The transverse strain of CdSnPb2Se4 (R3m) is to be brought to -0.25 %, within 0.06 %, by adjusting the strain along [0001] under uniaxial stress. Each run is a PBEsol calculation in VASP. Runs can be performed only at -1.6, -0.8, +0.8 and +1.6 %.

At +1.6 %, the starting point, the result is -0.56 %.
The value so far is too low. Since a crystal that is stretched in one direction usually shrinks across it, the next setting is -0.8 %, which gives 0.28 %.
From the last two runs, a linear estimate puts the target at about +0.71 %. At +0.8 %, the nearest setting to this, the result is -0.28 %.
That result lies within the tolerance, and the search is complete.